Target: a mean nearest-neighbour distance of 2.450 Å for FeNi3 (Cu3Au type), within 0.004 Å. Setting to vary: strain along [110] under uniaxial stress. Each value is calculated with r2SCAN+rVV10 in the unnamed plane-wave code. Runs are possible only at -3, -2, -1 and 0 %.

First run: 0 %. Result: 2.476 Å.

The value so far is too high. Since stretching a crystal usually moves its atoms apart, the next setting is -2 %. It gives 2.427 Å.

The linear estimate from the last two runs is about -1.1 %. We take -1 %, the closest available setting. The result is 2.451 Å.

That is close enough to 2.450 Å. We stop here.